Using the biaxial strain in the (0001) plane to reach a given volume per atom for Ga3InO6 (R3)

Using VASP with LDA, we search for the biaxial strain in the (0001) plane at which the volume per atom of Ga3InO6 (R3) equals 10.382 Å³ within 0.020 Å³. Calculations are possible at 0, +1, +2 and +3 %, but not at any setting in between.

We start at 0 %, which gives 10.141 Å³. Our value is too low. It is known that stretching a crystal usually gives it more volume, so the search continues with +1 %. This gives 10.257 Å³.

From a straight line through the two most recent points, the target lies near +2.1 %. At +2 %, the nearest available setting, the result is 10.375 Å³. As this falls within the tolerance, we stop the search, having made three runs in total.

All of the runs mentioned in this section are set out in the table below, in order of when they were carried out.

```
strain (%),volume per atom (Å³)
0,10.141
1,10.257
2,10.375
```